Reaching a chosen shear modulus in Mn3Cu3Sn2 (Amm2) by adjusting share of Cu replaced by Au

Calculations with MACE-MPA-0 in MACE are used to determine the share of Cu replaced by Au at which the shear modulus of Mn3Cu3Sn2 (Amm2) comes to 36.3 GPa, within a tolerance of 1.0 GPa. For this question we are restricted to runs at 0, 33.3, 66.7 and 100 %.

We begin at 0 %, where the calculation yields 38.5 GPa. With the first setting at the end of the range giving a value that is too high, there is only one direction left in which to look. The search therefore continues with 33.3 %, which yields 32.4 GPa. In the end, no setting qualifies. The target of 36.3 GPa falls between the results for the adjacent settings 0 % and 33.3 %, and both lie outside the tolerance. The closest result belongs to 0 %, namely 38.5 GPa, and linear interpolation between the two indicates that the target would be met at about 12 %.